# Worked example: finding the thickness of a film with (010) faces at which ZnCdSe2 (Cm) reaches a chosen electron affinity

The task: find the thickness of a film with (010) faces at which ZnCdSe2 (Cm) has an electron affinity of 3.54 eV, give or take 0.03 eV. Each trial is a PBEsol calculation run in VASP. The available settings are limited to 4.1, 6.2, 8.3 and 10.3 Å.

At 6.2 Å, the first calculation gives 3.89 eV. The value is above the target, but a single run does not show the direction. A second run at 10.3 Å gives 4.14 eV. That moved us away from the target. We turn around and run 4.1 Å, which gives 3.55 eV. That is close enough to the target of 3.54 eV, and we can stop.